The search covers 8 crystals of three elements and seeks an effective hole mass of 0.80 mₑ, within 0.06 mₑ. Each step is one PBE calculation in CP2K 2026.2. The crystal structures were relaxed beforehand with PBEsol. Each candidate's band gap, as found in earlier calculations, is given in the table.

| candidate | band gap (eV) |
|---|---|
| La3NbO7 (Cmcm) | 2.9 |
| B2PN (P-4m2) | 0.5 |
| TiAg4S4 (I-42m) | 1.3 |
| Y2GeS4 (I-4m2) | 1.0 |
| Li2SO4 (Cmcm) | 6.3 |
| Ce2HfO6 (Immm) | 2.1 |
| Sc4Al3N7 (Immm) | 0.5 |
| HfSn3O8 (C2/m) | 2.0 |

In earlier results for crystals of three elements, band gaps and effective hole masses mostly rise together. A larger band gap thus suggests a larger effective hole mass.

1. First candidate: HfSn3O8, with 1.65 mₑ.
2. The result is above the target. A smaller band gap is needed, so B2PN (0.5 eV) comes next and gives 0.27 mₑ.
3. A straight line through the last two results puts the target at a band gap of about 1.1 eV. Of those left, Y2GeS4 (1.0 eV) is nearest and gives 0.53 mₑ.
4. The last two results give a linear estimate of about 1.5 eV for the band gap. Among the rest, TiAg4S4 (1.3 eV) is nearest. It gives 1.28 mₑ.

All four runs are done, and none gives the wanted crystal. By the search rule and the results, its band gap should be between 1.0 eV and 1.3 eV, but no untried candidate falls there. The closest result was 0.53 mₑ, for Y2GeS4.